We determine the biaxial strain in the (001) plane at which the mean nearest-neighbour distance of TiN (rock salt) reaches 2.072 Å within 0.005 Å, using PET-OMAD-S calculations in UPET 0.3.1. The accessible settings are limited to -4.5, -3, -1.5 and 0 %.

At −3 %, the initial calculation yields 2.038 Å. At this stage the result is too low. It is known that stretching a crystal usually moves its atoms apart. The search therefore moves to 0 %, which yields 2.101 Å. Next comes −1.5 %, the setting closest to the linear estimate of about −1.4 %. It gives 2.070 Å. Since this matches the target of 2.072 Å within the tolerance, no further runs are needed.